**Finding the biaxial strain in the (010) plane that gives Li3PO4 (Pnma) a chosen minimum direct gap**

Which biaxial strain in the (010) plane gives Li3PO4 (Pnma) a minimum direct gap of 6.703 eV, within 0.010 eV? We find out by calculation with r2SCAN+D3(BJ)-ATM in the unnamed code. Runs are available only at 0, +1, +2 and +3 %.

At 0 %, the first run yields 6.789 eV. The first run used an extreme setting. Its value is too high. Only settings on one side remain. The next run uses +2 %. It gives 6.598 eV.

By a linear estimate, the target lies at about +0.9 %. The nearest setting available is +1 %, which yields 6.700 eV. The target is reached at +1 %, with 6.700 eV. This took three runs.